Among 11 crystals that contain vanadium, we seek one with a maximum atomic spin moment of 1.003 μB within 0.020 μB. The calculations use r2SCAN+D3(BJ) as implemented in VASP, one candidate at a time.

The table gives the mean nearest-neighbour distance of the candidates, taken from earlier calculations.

```
candidate	structure	mean nearest-neighbour distance (Å)
VSnSe4	P2/m	2.56
Hf2VTe2S4	C2/m	2.55
VTe2	CdI2 type	2.71
VSnSe2S2	P3m1	2.52
VPtTe2S2	P2/m	2.49
Zr2TiVS8	P-3m1	2.48
VSe2	R3m	2.49
VSnSe2S2	Pm	2.46
VS2	P6_3/mmc	2.35
V3SnSe8	P-3m1	2.53
VI2Cl2	Cmmm	2.43
```

The choice of candidates follows a trend in earlier results for crystals that contain vanadium. There, a larger mean nearest-neighbour distance mostly comes with a larger maximum atomic spin moment.

1. We compute Zr2TiVS8 first and obtain 1.302 μB.
2. Since the value is above the target, we try VS2, with a smaller mean nearest-neighbour distance of 2.35 Å. This gives 1.006 μB.

It matches 1.003 μB within the tolerance. The search ends after two runs.